Tuning the lattice parameter c of SiGe3 (P-4m2) through the share of Ge replaced by Sn

At which share of Ge replaced by Sn does the lattice parameter c of SiGe3 (P-4m2) come to 6.0486 Å, within 0.0500 Å? Calculations with r2SCAN in the unnamed plane-wave code answer this. No values are stored for settings other than 0, 33.3, 50, 83.3 and 100 %.

A first calculation at 0 % yields 5.6083 Å.

Starting from an end of the range produced a value that was too low, so all remaining candidates lie on one side. Next in line is 33.3 %, with a result of 5.8147 Å.

A straight line through the last two runs reaches the target at about 71 %. The nearest available setting is 83.3 %, which gives 6.1803 Å.

Following a straight line through the last two points, the target should be reached near 65 %. At 50 %, the closest available setting, the result is 5.9512 Å.

The search ends without a match. Results for the neighbouring settings 50 % and 83.3 % enclose the target of 6.0486 Å, yet both fall outside the tolerance. Of the two, 50 % comes closest, at 5.9512 Å. Linear interpolation places the target at about 64 %.